The density was to come to 15.8 g/cm³, within 0.3 g/cm³, for one of 10 crystals that contain silicon. The candidates were calculated singly with PBE in VASP 6.6.1.

Known values of the mean atomic mass for the candidates were as follows:

| candidate | mean atomic mass (u) |
|---|---|
| VW2Si5Ge (Cm) | 70.2 |
| ZrSi3O8 (Cm) | 25.3 |
| Co2PdIrSi8 (P4/mmm) | 53.4 |
| HfCo2Si2 (I4/mmm) | 70.5 |
| ZrHf7Si8 (C2) | 97.8 |
| HfSi (Cmmm) | 103.3 |
| Ir4Si3Ge (Pm) | 115.7 |
| Pt6Si2Ge (P-62m) | 144.4 |
| InFe2Co4Si (R-3m) | 61.3 |
| Si3GeO8 (Cmmm) | 23.7 |

Among crystals that contain silicon, earlier results had shown that the density was mostly higher where the mean atomic mass was higher. The candidates were picked with this in mind. The search began with Co2PdIrSi8, which gave 6.2 g/cm³. Too low, so the search moved to a higher mean atomic mass, choosing Pt6Si2Ge at 144.4 u. It gave 15.7 g/cm³. The crystal sought had been found, after two runs.